Suppose we want the strain normal to the plane of InSb (zinc blende) to be 1.29 %, within 0.10 %. At which biaxial strain in the (110) plane does this happen? We find out through calculations with SG4, run in VASP 6.6.1. Only -1.6, -0.8, +0.8 and +1.6 % are available as settings for the runs, and any answer must be chosen from among them.

A first run at -0.8 % gives us 0.64 %. With a value that is too low, we can use what physics tells us to pick the next setting. In this case a crystal that is stretched in a plane usually gets thinner across it, which points toward -1.6 %, and that setting gives 1.29 %. The result lies within the tolerance, which means the search is finished. Reaching 1.29 % took two runs.